Screening silver-doped crystals that contain selenium for a wanted change in volume per atom

Using UPET with PET-OMat-S, candidates among 13 silver-doped crystals that contain selenium are calculated one by one until one has a change in volume per atom of -1.1 %, within 0.1 %.

Listed here: distance to the site's neighbours for every candidate, taken from earlier calculations.

```
candidate	crystal structure	defect	mean distance to neighbours (Å)
MgSe	zinc blende	Ag-doped, cell of 54 atoms	2.671
Cd5Se4S	R3m	Ag-doped, cell of 30 atoms	2.640
GaCuSe2	I-42d	Ag-doped, cell of 32 atoms	2.604
MgPbSe2	R-3m	Ag-doped, cell of 28 atoms	2.891
MgCdSeS	P3m1	Ag-doped, cell of 36 atoms	2.605
Cu2ZnSnSe4	I-42m	Ag-doped, cell of 32 atoms	2.612
SnSe	rock salt	Ag-doped, cell of 32 atoms	2.971
AlInHgSe2S2	C2	Ag-doped, cell of 35 atoms	2.628
ZnCd3Se2S2	P3m1	Ag-doped, cell of 32 atoms	2.634
Zn2HgTe2Se	Cm	Ag-doped, +4.5% biaxial strain in the (10-10) plane, cell of 24 atoms	2.712
Cd2HgTe2Se	P3m1	Ag-doped, cell of 24 atoms	2.740
BeSe	zinc blende	Ag-doped, cell of 54 atoms	2.518
CdCu2SiSe4	I-4	Ag-doped, cell of 32 atoms	2.613
```

For silver-doped crystals that contain selenium, earlier results link a larger distance to the site's neighbours with a smaller change in volume per atom in most cases. Candidates are picked with this in mind.

Starting with Ag-doped AlInHgSe2S2, the change in volume per atom comes out at -0.3 %. The result is above target. Next comes Ag-doped Zn2HgTe2Se, whose distance to the site's neighbours is larger at 2.712 Å, and it gives -0.7 %. To bring the value down, Ag-doped Cd2HgTe2Se is chosen (distance to the site's neighbours 2.740 Å, larger). Result: -1.1 %. This is the crystal that was looked for, so the search stops here.